Which of 9 crystals of space group Pmm2 that contain oxygen has a maximum atomic spin moment of 1.0 μB, within 0.1 μB? We calculated the maximum atomic spin moment with PBE+U in VASP, one candidate at a time. For each candidate, the volume per atom is already available from earlier calculations and is given in the table below.

```
candidate	volume per atom (Å³)
Ti3Mn2Pb5O15	13.49
V3CdFe8O16	11.67
V4Co7CuO16	10.95
HfV4Pb5O15	14.60
Sr2LaNi3O7	13.64
MnCr8Ni3O16	10.93
Mn3Fe9O16	11.51
Fe9Ni3O16	11.14
Ca5TiMn4O15	11.30
```

Earlier results establish a tendency within crystals of space group Pmm2 that contain oxygen: those with a larger volume per atom mostly have a smaller maximum atomic spin moment. The candidates were chosen with this in mind.

The calculation for Fe9Ni3O16, taken first, gives 4.3 μB. Since the result is too high, HfV4Pb5O15, whose volume per atom is larger at 14.60 Å³, was calculated next, giving 1.0 μB. With the tolerance met, this crystal is identified as the one sought.